### Which share of Ta replaced by Nb gives TaB2 (P6/mmm) the wanted longitudinal speed of sound

For TaB2 (P6/mmm), we vary the share of Ta replaced by Nb and calculate the longitudinal speed of sound with PBEsol in VASP until it meets 7.4 km/s, within 0.1 km/s. We can run calculations only at 0, 33.3, 66.7 and 100 %.

A first run at 100 % returns 9.3 km/s. An extreme setting gives the first value, and that value is too high. The search therefore continues on the one remaining side with 66.7 %, which returns 8.3 km/s. A straight line through the two latest results meets the target near 37 %, so the next run uses 33.3 % and returns 7.6 km/s. The result moves toward the target but falls short, so we continue to 0 % and obtain 7.0 km/s. The search ends without a match. 0 % and 33.3 % are adjacent settings whose results enclose the target of 7.4 km/s, but neither lies within the tolerance. The best result comes from 33.3 %, which gives 7.6 km/s. Interpolating linearly, the target corresponds to about 22 %.

The runs described above appear below in the order in which they were carried out.

```json
[
  {"share replaced (%)": 100, "longitudinal speed of sound (km/s)": 9.3},
  {"share replaced (%)": 66.7, "longitudinal speed of sound (km/s)": 8.3},
  {"share replaced (%)": 33.3, "longitudinal speed of sound (km/s)": 7.6},
  {"share replaced (%)": 0, "longitudinal speed of sound (km/s)": 7.0}
]
```